Calculations with rSCAN in GPAW determine the pressure at which B2SbP (P-4m2) has a density of 5.25 g/cm³, to within 0.01 g/cm³. Runs are available only at 0, 2, 4, 6 and 8 GPa.

The first run, at 0 GPa, gives 4.97 g/cm³.

Current result: too low. Because pressure raises the density, the search moves to 2 GPa. Result: 5.04 g/cm³.

A straight line through the last two runs reaches the target at about 8.0 GPa. The nearest available setting, 8 GPa, gives 5.25 g/cm³.

This is within tolerance. The search ends.